**Finding the strain along [100] under uniaxial stress that gives LuScTa2O8 (Cm) the wanted minimum direct gap**

The aim is to locate the strain along [100] under uniaxial stress for which LuScTa2O8 (Cm) has a minimum direct gap of 4.014 eV, accurate to 0.007 eV, and SIESTA calculations at the PW91 level serve this purpose. It should be kept in mind that the available settings are limited to -3, -2, -1 and 0 %.

The search begins at 0 %, where the result is 4.047 eV. A value that is too high at the very end of the range leaves only the settings on one side to be tried, and the search accordingly moved to -2 %, where the result was 3.964 eV. Linear estimation from the two most recent results places the target near -0.8 %. The closest setting on offer is -1 %, where the result is 4.016 eV. As this result falls within the tolerance around the target of 4.014 eV, the search stopped at this point.